Calculations with SevenNet-l3i5 in SevenNet 0.13.0 were used to find which of 13 crystals that contain bismuth has a formation energy of -2.10 eV/atom, within 0.10 eV/atom. We calculated one candidate at a time.

For all candidates, the mean atomic mass is known in advance, as listed below.

```
candidate,structure,mean atomic mass (u)
GaBiO3,cubic perovskite,65.34
Ti3Bi4O12,I4/mmm,61.66
KBiO2,R-3m,70.02
Lu2YBiO6,P4/mmm,74.38
SrCaCrBiSe6,F-43m,86.25
Ba2Bi2Se3O2,C2/m,106.84
Mn2Cu2BiAs,P4mm,86.81
Ni3Bi4,C2/m,144.57
AlInBiAs,R3m,106.43
NaAgBi2O6,R3,64.48
NaTi2BiO6,P4/mmm,42.37
RhBi,NiAs type,155.94
Sr2NbBiO6,I4/m,57.31
```

Earlier results for crystals that contain bismuth show that those with a higher mean atomic mass mostly have a higher formation energy. This trend guides the choice of candidates.

For the first candidate, AlInBiAs, the formation energy came out as -0.10 eV/atom. The value was too high. The next candidate, NaTi2BiO6, has a lower mean atomic mass of 42.37 u, and it gave -2.38 eV/atom. Drawing a straight line through the last two results gives a mean atomic mass of about 50.24 u for the target. We chose Sr2NbBiO6, at 57.31 u, and obtained -2.41 eV/atom. The value for Sr2NbBiO6 moved away from the target, which the rule of thumb did not predict. Other factors besides the mean atomic mass are involved. To raise the result, the next candidate needed a higher mean atomic mass. KBiO2, with 70.02 u, gave -1.31 eV/atom. A linear estimate based on the last two results points to a mean atomic mass of about 60.89 u. The next candidate was therefore Ti3Bi4O12, at 61.66 u, which gave -2.06 eV/atom. It is therefore the crystal that was looked for. The search required five runs.